Which of 10 crystals of space group Cm that contain nitrogen has a band gap of 1.3 eV, within 0.2 eV? The band gap is calculated for one candidate at a time, with r2SCAN in VASP 6.6.1. The structures used here come from an earlier relaxation with PBE. Already available for all candidates is the mean atomic mass, shown in the table.

| candidate | mean atomic mass (u) |
|---|---|
| Ta5VC2N4 | 86.31 |
| HfSiGeN4 | 47.89 |
| Y2ScInN4 | 49.20 |
| GaInSbN | 80.08 |
| Ta3Nb3C2N4 | 75.13 |
| AlB2N3 | 15.10 |
| Al2BN3 | 17.80 |
| Zr2HfTiN4 | 58.10 |
| Al2In4P3N3 | 54.02 |
| Al4GaBN6 | 22.71 |

Among crystals of space group Cm that contain nitrogen, a higher mean atomic mass mostly goes with a smaller band gap, according to earlier results. The search uses this to choose the next candidate.

Calculating Al4GaBN6 first gives a band gap of 4.3 eV. To bring the value down, the search moves to a higher mean atomic mass. With 58.10 u, Zr2HfTiN4 is chosen, and it gives 0.0 eV. A linear estimate from the last two results places the target near a mean atomic mass of 47.40 u. The closest remaining candidate is HfSiGeN4 (47.89 u), which yields 2.0 eV. A linear estimate based on the last two results points to a mean atomic mass of about 51.46 u, and Y2ScInN4, the nearest remaining candidate at 49.20 u, yields 1.4 eV. The result is close enough to 1.3 eV, so this crystal is the one the search was looking for.